There are 14 crystals that contain bismuth to choose from, and the aim is a mean nearest-neighbour distance of 2.71 Å, within 0.04 Å. Each candidate's mean nearest-neighbour distance is computed separately at the MACE-MPA-0 level in MACE. The following table lists the known mean atomic mass of all candidates.

| candidate | structure | mean atomic mass (u) |
|---|---|---|
| NaRu2BiO6 | R3 | 53.0 |
| CuBi | NiAs type | 136.3 |
| Sc2AlBiO6 | R3 | 42.2 |
| NaTi2BiO6 | R3 | 42.4 |
| TiFe2BiO6 | R3 | 46.5 |
| Lu2BiP | R-3m | 147.5 |
| HgBi2O6 | P4_2/mnm | 79.4 |
| Cr2AgBiO8 | I-4 | 45.7 |
| Al6GaBiAs6 | R3m | 63.6 |
| BiFeO3 | Pnma | 62.6 |
| Ga3InBi4 | Cm | 145.0 |
| Ba4BiSb | Cmmm | 146.7 |
| In6BiSb2P3 | Cm | 102.9 |
| CaMg2Bi2 | P-3m1 | 101.3 |

The choice is guided by earlier results for crystals that contain bismuth, in which the mean nearest-neighbour distance is mostly larger where the mean atomic mass is higher.

First in line is Ba4BiSb, with a calculated mean nearest-neighbour distance of 3.61 Å. Being too high, the result points towards a lower mean atomic mass. The choice falls on HgBi2O6 (79.4 u), which gives 2.19 Å. Of the candidates not yet calculated, In6BiSb2P3, with a mean atomic mass of 102.9 u, lies nearest to the linear estimate of 104.0 u. It gives 2.66 Å. As the result falls short of the target, the next candidate should have a higher mean atomic mass. CuBi, with 136.3 u, yields 2.72 Å. This is the crystal that was looked for, and no further candidates need be examined.